The question is at which share of Ti replaced by Nb the lattice parameter a of TiAl3 (Cu3Au type) reaches 3.9522 Å, within 0.0008 Å. We answer it with PBEsol calculations in GPAW 26.7.0. The runs can only be carried out at the following settings: 0, 25, 50, 75 and 100 %.

The first run, at 50 %, gives 3.9616 Å.

This is too high, and one point alone does not tell us which way to move. The second run, at 0 %, gives 3.9521 Å.

The target is reached within the tolerance after two runs, and the search is complete.

For reference, interpolation between the runs gives about 0.5 % for exactly 3.9522 Å.